Among 14 crystals of space group Amm2, I searched for one with a density of 5.5 g/cm³, within 0.2 g/cm³. The calculations used PET-OMat-S in UPET 0.3.1, one candidate per run. Below is the mean atomic mass of each candidate, known before the search.

| candidate | mean atomic mass (u) |
|---|---|
| Cs2LiSbI6 | 115.59 |
| Li4PC2N3 | 12.48 |
| GaIn3N4 | 58.78 |
| Al5Ag3 | 57.31 |
| Mg2CrSO8 | 21.72 |
| Li4Si2PN3 | 15.69 |
| CsPbCl3 | 89.29 |
| Co3Cu3W2 | 91.89 |
| Ga2In2AsP3 | 67.12 |
| Al3InN4 | 31.47 |
| Al2Sb2AsP3 | 58.17 |
| Gd2SiGe | 103.80 |
| In8Ge2Sb4SeS | 103.87 |
| ZrTiPb2O6 | 64.95 |

Earlier results tell us something about crystals of space group Amm2. When the mean atomic mass is higher, the density is mostly higher too. I relied on that.

I started with Li4PC2N3, which gives 1.4 g/cm³.

That is too low. So the next candidate has a higher mean atomic mass: GaIn3N4, at 58.78 u. It gives 6.5 g/cm³.

Joining the last two results with a straight line, the target falls at a mean atomic mass of about 49.70 u. Of the remaining crystals, Al5Ag3 is closest, at 57.31 u. It gives 5.6 g/cm³.

So this is the crystal that meets 5.5 g/cm³.